### Search over share of S replaced by Te for a target mean nearest-neighbour distance of Zn6SeS5 (P-4m2)

At which share of S replaced by Te does the mean nearest-neighbour distance of Zn6SeS5 (P-4m2) come to 2.5613 Å, to within 0.0100 Å? Calculations with PBEsol in the unnamed plane-wave code are used to find out. Permitted settings for the runs: 0, 40, 60, 80 and 100 %.

The search starts at 100 %, with a result of 2.5865 Å.
The first run used a setting at one end of the range, and its result was too high. Only settings on one side of it remain, so 60 % is run next. It gives 2.4533 Å.
The target lies between the results at 60 % and 100 %, so the next run is at 80 %, between them. It gives 2.5206 Å.
The target of 2.5613 Å falls between the results for 80 % and 100 %, which are neighbouring settings, but neither result is within the tolerance. No available setting meets the target. The nearest result is 2.5865 Å, from 100 %. A straight line between the two results gives 2.5613 Å at about 92 %.